## Target mean nearest-neighbour distance of Pd (fcc) and the corresponding share of Pd replaced by Pt

The task is to find the share of Pd replaced by Pt at which the mean nearest-neighbour distance of Pd (fcc) reaches 2.7878 Å, to within 0.0004 Å. Calculations with PBE in VASP are used to answer it. For this study, calculations are possible at 0, 25, 50, 75 and 100 % and at no other setting.

We began at 75 %, which gives 2.7984 Å. Too high, and the direction is not yet known, so a second point was taken at 100 %, giving 2.8056 Å. That moved away from the target, so we went the other way, to 50 %, which gives 2.7890 Å. Still short of the target, though moving towards it. At 0 %, further on, the result is 2.7862 Å. A straight line through the last two runs reaches the target at about 29 %. The nearest available setting is 25 %, which gives 2.7879 Å. The result is within tolerance of the target of 2.7878 Å, and the search closes here.